## Finding the strain along [001] under uniaxial stress that gives ZnCu2GeS4 (I-42m) a target refractive index at 193 nm

Which strain along [001] under uniaxial stress gives ZnCu2GeS4 (I-42m) a refractive index at 193 nm of 2.50, within 0.01? We address this with r2SCAN calculations in VASP. Calculations are available only at 0, +1, +2 and +3 %.

Our first run uses +1 % and returns 2.47. This is below the target. We probe a second setting, +3 %, to find the trend. The result is 2.53.

A linear estimate places the target near +2.0 %. The closest available setting is +2 %. The run gives 2.50. The search is complete after three runs, as this result lies within the tolerance.